# Tuning AlAs (rock salt) to a set strain normal to the plane through the biaxial strain in the (001) plane

Question: at which biaxial strain in the (001) plane does the strain normal to the plane of AlAs (rock salt) reach -0.51 %, within 0.10 %? Calculations with PET-OMAD-S in UPET answer it. Runs are available only at -3, -1.5, +1.5 and +3 %.

First run: -1.5 %, giving 0.77 %. So far the value is too high. The search moves to +1.5 % because a crystal that is stretched in a plane usually gets thinner across it. Result: -0.52 %. This meets the target of -0.51 %. No further runs. Exactly -0.51 % would lie at about +1.48 %, interpolated between runs.